We are looking for a crystal among 14 crystals of space group Pmm2 whose minimum direct gap is 1.5 eV, to within 0.2 eV. Each candidate is calculated with HSE06@PBE in GPAW, one after the other. The crystal structures were relaxed beforehand with PBE, a different method from the one used for these values.

The mean atomic mass is already known for each candidate and is listed in the table below.

```
candidate	mean atomic mass (u)
Sr2ZrHfO6	54.09
KLuTeSe	105.16
AlGa3P4	45.01
AuSn2BiO6	73.94
Zr3HfS8	59.05
Zr3HfSe8	90.33
Zn2Hg2SeS3	88.39
SrSn2PbO6	62.82
SrCaZr2O6	40.61
Zr3HfO8	48.35
SrHf2PbO6	74.78
Li2TaNbO6	38.37
ZrHf3S8	73.60
MgZn2Se3	65.33
```

Earlier results for crystals of space group Pmm2 show that those with a higher mean atomic mass mostly have a smaller minimum direct gap. We use this to guide the choice of candidates.

For the first candidate, SrCaZr2O6, the result is 5.6 eV.

That is too high, so the next candidate should have a higher mean atomic mass. We chose Zr3HfSe8, whose mean atomic mass is 90.33 u, and it gives 1.4 eV.

The result lies close enough to 1.5 eV, which makes this crystal the one we wanted. The search ended after two runs.